Picking a crystal with a given density from crystals of space group P3m1 that contain arsenic

We are looking for a crystal among 16 crystals of space group P3m1 that contain arsenic with a density of 5.182 g/cm³, give or take 0.090 g/cm³. Each candidate is calculated in turn with PET-OMat-S in UPET.

The table below gives the mean atomic mass of each candidate, which is known beforehand.

| candidate | mean atomic mass (u) |
|---|---|
| In8Sb3As4N | 99.85 |
| Al2InSb2As | 81.20 |
| Ga2In2SbAs3 | 89.45 |
| Al2BiAs | 84.47 |
| Al4Ga4Sb5As3 | 76.27 |
| Al2GaSb2As | 73.69 |
| Al2In2AsP3 | 56.43 |
| GaIn3AsN3 | 66.39 |
| AlGa3As2P2 | 55.99 |
| AlGa5As2P4 | 54.11 |
| CuRhSbAs | 90.78 |
| Al2Ga3In3As8 | 75.44 |
| Ga4As3N | 64.71 |
| GaAlAs2 | 61.64 |
| Al6As5P | 47.29 |
| Al2Ga2AsN3 | 38.79 |

In earlier results for crystals of space group P3m1 that contain arsenic, the crystals with a higher density were mostly the ones with a higher mean atomic mass, so we use the mean atomic mass to guide the search.

First up is Al2GaSb2As, with a density of 4.395 g/cm³. Too low, so the next candidate should have a higher mean atomic mass. We take Al2BiAs (84.47 u) and get 4.962 g/cm³. A linear estimate based on the last two results lands at a mean atomic mass of about 88.65 u. The nearest remaining candidate, Ga2In2SbAs3 (89.45 u), gives 5.232 g/cm³. So this crystal matches within the tolerance, and the search stops here.